**Target density within a set of crystals of space group Cmcm**

Goal: find which of 11 crystals of space group Cmcm has a density of 6.65 g/cm³, within 0.50 g/cm³. Candidates are calculated one at a time with PBEsol in VASP 6.6.1.

Known mean atomic masses of the candidates:

| candidate | mean atomic mass (u) |
|---|---|
| Pt3Ge2 | 146 |
| Cu2Au | 108 |
| PbSe | 143 |
| Tl | 204 |
| ScAl | 36 |
| AlO2 | 20 |
| Au | 197 |
| YSi | 58 |
| BeS | 21 |
| HfSi2 | 78 |
| Cr | 52 |

Among crystals of space group Cmcm, a higher mean atomic mass has mostly gone with a higher density in earlier results, and the choice follows this.

ScAl comes first and gives 3.04 g/cm³. The result is below the target, so the next candidate has a higher mean atomic mass. HfSi2, at 78 u, gives 8.17 g/cm³. The last two results, joined by a straight line, point to a mean atomic mass near 66 u. Among those left, YSi at 58 u is closest, and it gives 4.61 g/cm³. With all three runs done, the search has not reached its target of 6.65 g/cm³. The mean atomic mass sought should fall between 58 u and 78 u, as the results and the search rule indicate, but the untried candidates all lie outside that range. The closest value, 8.17 g/cm³, belongs to HfSi2.